For NaLiNb2O6 (R3), the task is to tune the biaxial strain in the (0001) plane until the in-plane stress is 1.857 GPa to within 0.400 GPa. The calculations were done with PBEsol in VASP. Keep in mind that runs are only possible at -2, -1, +1 and +2 %, so the answer has to be one of those settings.

Starting at -1 %, the result is -2.165 GPa.

As the value is too low and more stretching needs more tensile stress, the search shifts to +2 %. That run gave 3.774 GPa.

The linear estimate from the last two runs is about +1.0 %. I used the nearest available setting, +1 %, and got 1.975 GPa.

That's within the tolerance, so the search is done.